The question here is which pressure gives ZrHfO4 (P-4m2) a density of 8.39 g/cm³, within 0.01 g/cm³. I calculated it with r2SCAN in VASP 6.6.1. I have 0, 2, 4 and 6 GPa to choose from when setting up runs, and nothing in between.

At 0 GPa the result is 8.31 g/cm³.
The result so far is too low. Since pressure raises the density, I moved to 4 GPa, which gives 8.48 g/cm³.
Drawing a straight line through the last two results puts the target near 1.9 GPa. So next is 2 GPa, giving 8.40 g/cm³.
The target of 8.39 g/cm³ is met within the tolerance, and the search stops.